CdZnS2 (P-4m2): pressure required for a specified volume per atom

Calculations with PET-OMAD-S in UPET are used to find the pressure at which CdZnS2 (P-4m2) has a volume per atom of 20.98 Å³, within 0.06 Å³. Only the settings 0, 1.5, 3 and 4.5 GPa are supported for runs.

The initial run is made at 0 GPa and gives 21.84 Å³. 1.5 GPa is chosen next because the value is too high and pressure lowers the volume per atom. The calculation returns 21.38 Å³. The last two runs define a straight line that meets the target at about 2.8 GPa. The nearest possible setting, 3 GPa, yields 20.97 Å³. That lies within the tolerance, which ends the search.